At which biaxial strain in the (001) plane does the band gap of Si3Sn9O16 (C222) come to 1.770 eV, within 0.050 eV? I used r2SCAN+rVV10 calculations in the unnamed code to find out. The crystal structures come from an earlier relaxation with r2SCAN. Only the settings -3, -1.5, 0, +1.5 and +3 % are open to calculation here.

The first run, at 0 %, gives 1.477 eV.
This is below the target. To learn which way to go, I made a second run at +1.5 % and obtained 1.741 eV.
I accepted this value, since it lies within the tolerance, and made no further runs.